The question here is at which pressure the volume per atom of BaO (rock salt) reaches 20.112 Å³, within 0.060 Å³. Calculations with rigid-ion Morse in LAMMPS answer it. Keep in mind that we can only run the calculations at 0, 1, 2 and 4 GPa, so the answer has to be one of those settings.

The first run, at 4 GPa, gives 19.591 Å³.

The current result is too low, and pressure lowers the volume per atom. Putting those two together, the next setting to try was 1 GPa. It gave 20.465 Å³.

If the value changed linearly, the target would be reached near 2.2 GPa. So the next run is at 2 GPa, the nearest setting available, giving 20.149 Å³.

This is close enough to the target of 20.112 Å³, and the search ends after three runs.